Goal: a minimum optical phonon frequency of 34 cm⁻¹, within 4 cm⁻¹, among 14 crystals of space group P2/c. The minimum optical phonon frequency comes from PET-OMAD-S calculations in UPET, one candidate at a time.

Below, the candidates are listed with their bulk modulus, taken from earlier calculations.

| candidate | bulk modulus (GPa) |
|---|---|
| YTaSe4 | 65 |
| MgWSe4 | 55 |
| ScNbO4 | 166 |
| NbGaO4 | 196 |
| YTaS4 | 78 |
| TaInO4 | 175 |
| NbAlO4 | 205 |
| NbInO4 | 168 |
| Mg2ZnSi2 | 59 |
| HfTiSi4 | 135 |
| ScTaO4 | 176 |
| MgWS4 | 65 |
| YTaO4 | 148 |
| ZnWS4 | 24 |

The choice is guided by earlier results for crystals of space group P2/c. In these, crystals with a higher bulk modulus mostly also have a higher minimum optical phonon frequency. First candidate: YTaS4, with a minimum optical phonon frequency of 76 cm⁻¹. Too high, so I pick ZnWS4, whose bulk modulus is lower at 24 GPa. Its result is 30 cm⁻¹. With this, the crystal that meets the target of 34 cm⁻¹ is found, and the search ends.